### Screening crystals of three elements by mean nearest-neighbour distance

Which of 17 crystals of three elements had a mean nearest-neighbour distance of 2.7371 Å, within 0.0400 Å? We calculated one candidate after another with PBE in Quantum ESPRESSO 7.5.

Each candidate's mean atomic mass, known beforehand, is listed here.

\begin{tabular}{lrr}
\hline
candidate & structure & mean atomic mass (u) \\
\hline
MnFe2Ni & Pmmm & 56 \\
Mg2SiO4 & I4/mmm & 20 \\
In3Sb2P & I-4m2 & 103 \\
KBiO2 & R-3m & 70 \\
LiPtF6 & R-3 & 40 \\
BSbO4 & P3\_121 & 33 \\
InAlN2 & P4/nmm & 42 \\
HfWO4 & I-4m2 & 71 \\
Cu2Hg2N & P4/mmm & 108 \\
Ga2PN & P3m1 & 46 \\
HfSnS4 & Imma & 71 \\
Al2Co2Cu & I4/mmm & 47 \\
LiAlAg2 & Pm-3m & 62 \\
La2ZnHg & Heusler & 136 \\
GaAlN2 & R-3m & 31 \\
W2MoN3 & P3m1 & 84 \\
ZrTa5C6 & P-3m1 & 89 \\
\hline
\end{tabular}

Earlier results for crystals of three elements showed that those with a higher mean atomic mass mostly had a larger mean nearest-neighbour distance, and this guided the choice. The search began with MnFe2Ni, at 2.4753 Å. This was too low, so the next candidate had a higher mean atomic mass: HfSnS4, at 71 u. It gave 2.5707 Å. Following a straight line through the last two points to a mean atomic mass of about 97 u, we chose In3Sb2P (103 u). The result was 2.7447 Å. With this result the crystal was identified, and the search was complete.